This search sought the biaxial strain in the (001) plane giving CaCoNiGe2 (I-4m2) a maximum atomic spin moment of 0.46 μB, within 0.03 μB. All runs used PBEsol with the unnamed code. Runs were possible only at -3, -2, -1 and 0 %.

A first calculation at 0 % returned 0.56 μB. The search opened at an extreme setting. The value there exceeded the target, so the next run moved inward to -2 %, which yielded 0.29 μB. A straight line through the last two runs reached the target at about -0.7 %. The nearest available setting, -1 %, gave 0.47 μB. This was within the tolerance, and the search for 0.46 μB ended after three runs.